We want to know at which biaxial strain in the (001) plane the in-plane stress of BaSrTi2O6 (Cm) comes to 1.84 GPa, give or take 0.40 GPa. The calculations were done with PBEsol in the unnamed plane-wave code. Keep in mind that we can run it at -2, -1, +1 and +2 %, and at no other setting.

The first setting tried was −2 %, and it gave −5.18 GPa.

The value so far is too low. Since more stretching needs more tensile stress, the next setting belongs on the side that corrects this, so I tried +1 %, which gives 1.63 GPa. This result is close enough to 1.84 GPa, so no further runs are needed. The search took two runs in total.